Identifying a crystal of suitable effective hole mass among crystals of four elements

This section searches 10 crystals of four elements for an effective hole mass of 1.05 mₑ, with a tolerance of 0.03 mₑ. Each candidate is calculated in turn with r2SCAN using VASP.

Earlier calculations provide the band gap for all candidates. These values are collected below.

\begin{tabular}{lr}
\hline
candidate & band gap (eV) \\
\hline
Cs2HfI3Br3 (R3m) & 2.781 \\
Cd4HgTeSe4 (Cm) & 0.489 \\
B3SbAsP (Imm2) & 0.671 \\
In2Ag2Te3S (C2) & 0.575 \\
LaAl2BiO6 (P4\_2/mcm) & 3.398 \\
LuAlGa2Se6 (R3) & 0.773 \\
AlGaCu2Te4 (Pc) & 0.876 \\
CaWPb2O6 (I4/m) & 2.418 \\
ZnCd5SeS5 (P2) & 1.531 \\
MgCd4HgS6 (Cm) & 1.503 \\
\hline
\end{tabular}

Earlier results for crystals of four elements show that those with a larger band gap mostly have a larger effective hole mass. This guides the choice of candidates.

The search starts with LuAlGa2Se6, whose effective hole mass comes out as 0.79 mₑ.

Too low a value calls for a larger band gap, so ZnCd5SeS5 (1.531 eV) follows. It gives 0.36 mₑ.

Against the rule of thumb, the result for ZnCd5SeS5 lies further from the target. The band gap alone does not determine the outcome, so the search proceeds. To raise the value, the next candidate is LaAl2BiO6, with a larger band gap of 3.398 eV. Its result is 1.06 mₑ.

This crystal fulfils the condition, which concludes the search.